Here we search 11 films that contain selenium for one with an ionisation energy of 4.655 eV, with a tolerance of 0.060 eV. Each step is an r2SCAN calculation in the unnamed code for a single candidate. The geometry of each crystal comes from an earlier relaxation with PBE, a separate method.

Before we start, it helps to look at the band gap of each candidate, which is known from earlier calculations.

```json
[
  {"candidate": "MgZn3Se2S2(11-20)", "crystal structure": "P3m1", "film": "8.0 Å", "band gap (eV)": 2.84},
  {"candidate": "Sc2GeTe3Se(100)", "crystal structure": "Imm2", "film": "11.6 Å", "band gap (eV)": 0.76},
  {"candidate": "BiSbSe3(100)", "crystal structure": "Pnma", "film": "17.4 Å", "band gap (eV)": 1.18},
  {"candidate": "Pb4SeS3(11-20)", "crystal structure": "R-3m", "film": "10.7 Å", "band gap (eV)": 0.43},
  {"candidate": "Pb3Se2S(001)", "crystal structure": "Immm", "film": "19.6 Å", "band gap (eV)": 0.57},
  {"candidate": "ZnCdSe2(11-20)", "crystal structure": "R3m", "film": "4.2 Å", "band gap (eV)": 2.49},
  {"candidate": "CdHg4TeSe4(010)", "crystal structure": "Imm2", "film": "9.0 Å", "band gap (eV)": 0.79},
  {"candidate": "PtTeSe(11-20)", "crystal structure": "P3m1", "film": "3.9 Å", "band gap (eV)": 0.66},
  {"candidate": "Pb6Te2SeS3(100)", "crystal structure": "C2/m", "film": "6.6 Å", "band gap (eV)": 0.24},
  {"candidate": "GeSn2Te2Se(11-20)", "crystal structure": "P3m1", "film": "8.7 Å", "band gap (eV)": 0.90},
  {"candidate": "ZnCdTeSe(11-20)", "crystal structure": "R3m", "film": "15.3 Å", "band gap (eV)": 1.56}
]
```

A useful pattern from earlier results: among films that contain selenium, a larger band gap mostly comes with a higher ionisation energy. We will use this as a guide.

Our first calculation is for Pb6Te2SeS3(100), with a result of 4.572 eV. We are below the target, so we go to Pb4SeS3(11-20), whose band gap of 0.43 eV is larger. This gives 4.581 eV. The result is below the target. Following the rule of thumb, we move to a larger band gap and choose Pb3Se2S(001) (0.57 eV), which gives 4.665 eV. This crystal matches the target closely enough, and the search is complete.